### Finding a wanted volume per atom among crystals of space group R-3c

Which of 10 crystals of space group R-3c has a volume per atom of 17.4 Å³, within 0.4 Å³? We calculate the volume per atom one candidate at a time with MACE-MPA-0 in MACE 0.3.16. We already have the mean atomic mass for all candidates, as listed below.

| candidate | mean atomic mass (u) |
|---|---|
| BaMgC2O6 | 28.2 |
| ZnSe3C | 62.9 |
| HgGeO3 | 64.2 |
| Sr3CdPtO6 | 60.6 |
| YAlO3 | 32.8 |
| LiNbSe3 | 67.4 |
| LaAlO3 | 42.8 |
| TlF3 | 65.3 |
| Sr4PdO6 | 50.3 |
| ScAlO3 | 24.0 |

For crystals of space group R-3c, earlier results suggest a simple guide: a higher mean atomic mass usually comes with a larger volume per atom.

First up is YAlO3. Its volume per atom is 10.4 Å³.

With the result below the target, the next choice is Sr3CdPtO6, which has a higher mean atomic mass of 60.6 u. Its result is 14.8 Å³.

That is too low, so the next candidate should have a higher mean atomic mass: TlF3, with 65.3 u. It gives 17.5 Å³.

This is close enough, so the search ends with this crystal after three runs.